# Finding a wanted surface energy among films that contain tin

The task is to identify, from 12 films that contain tin, a crystal whose surface energy equals 0.24 J/m² within 0.06 J/m². I proceed candidate by candidate, calculating the surface energy with PET-OMat-S in UPET.

From earlier calculations, the mean nearest-neighbour distance of each candidate is already known. I list these values in the following table.

```
candidate	crystal structure	film	mean nearest-neighbour distance (Å)
Ni2CuSn(100)	Ama2	6.4 Å	2.57
VSn2(010)	Fddd	4.7 Å	2.60
Si2Ge2SnC(100)	Imm2	5.4 Å	2.18
Mg3Sn(0001)	P6_3/mmc	7.8 Å	3.15
CuAgAu2Sn2(001)	Immm	6.8 Å	2.85
HfTiNi2Sn2(110)	Pmn2_1	11.5 Å	2.53
Ga3Sn(010)	Cm	10.5 Å	2.59
AuSnBi(11-20)	P3m1	8.4 Å	2.82
SnO2(001)	P4_2/mnm	6.4 Å	2.01
PdSn4(110)	Ccce	8.4 Å	2.73
Mg2SiSnN4(100)	I-4	4.7 Å	1.91
GaSn2Pb2(100)	P2/c	6.1 Å	2.91
```

Earlier results for films that contain tin show that those with a larger mean nearest-neighbour distance mostly have a lower surface energy. I use this to guide the choice of the next candidate.

The first candidate is PdSn4(110), with a surface energy of 0.45 J/m². This is too high, so I turned to a crystal with a larger mean nearest-neighbour distance: CuAgAu2Sn2(001), whose mean nearest-neighbour distance is 2.85 Å. It gives 0.50 J/m². With CuAgAu2Sn2(001) the value went the wrong way, against the expected tendency. Clearly the mean nearest-neighbour distance does not settle the matter alone, and the search goes on. As the value is too high, I went on to GaSn2Pb2(100), whose mean nearest-neighbour distance of 2.91 Å is larger. The calculation gives 0.26 J/m². This is the crystal I was looking for, so the search ends here, after three runs.